Finding the biaxial strain in the (110) plane that gives CdGeP2 (I-42d) a target mean nearest-neighbour distance

Goal: a mean nearest-neighbour distance of 2.3653 Å for CdGeP2 (I-42d), within 0.0020 Å, by varying the biaxial strain in the (110) plane. All runs use HSE06 in the unnamed plane-wave code. Runs are possible only at -3, -2, -1 and 0 %.

The search starts at 0 % with a result of 2.3943 Å. It is known that stretching a crystal usually moves its atoms apart. As the value so far is too high, -1 % is chosen next and yields 2.3799 Å. A straight line through the last two runs reaches the target at about -2.0 %. The nearest available setting, -2 %, gives 2.3665 Å. That is close enough to 2.3653 Å, and no further runs are made.